### Mean nearest-neighbour distance across crystals of space group P4/mmm: locating a target value

The candidates are 13 crystals of space group P4/mmm, and the target is a mean nearest-neighbour distance of 2.806 Å, within 0.040 Å. Calculations with PET-MAD-S 1.6 in UPET treat them one at a time.

For all candidates, the mean atomic mass is available beforehand:

```
candidate   mean atomic mass (u)
Nb4WMo3                    105.4
Ba2LuCu3O6                  61.4
K2PtF4                      49.9
K4Cd2CS2                    50.8
LaIn5Ir                    129.3
OsTcO6                      47.9
YSc2P3                      45.3
Sr3ZrTi2O9                  39.6
AgPt                       151.5
Ba2HfNbO6                   64.2
GaBi                       139.4
TiAgRu2                     89.5
AuHF2                       59.0
```

Among crystals of space group P4/mmm, a higher mean atomic mass mostly goes with a larger mean nearest-neighbour distance, according to earlier results. The search uses this trend to pick the next candidate.

For Ba2LuCu3O6, the first candidate, the result is 2.063 Å.

With the result below the target, the search moves to a higher mean atomic mass and takes LaIn5Ir (129.3 u), which gives 2.928 Å.

The next candidate, TiAgRu2, has a lower mean atomic mass of 89.5 u, chosen because the last result was too high. Its result is 2.650 Å.

The last two results, taken along a straight line, suggest a mean atomic mass of roughly 111.8 u. Among the candidates left, Nb4WMo3 with 105.4 u is the closest match and gives 2.792 Å.

With this result the crystal sought is found, and no further candidates are examined.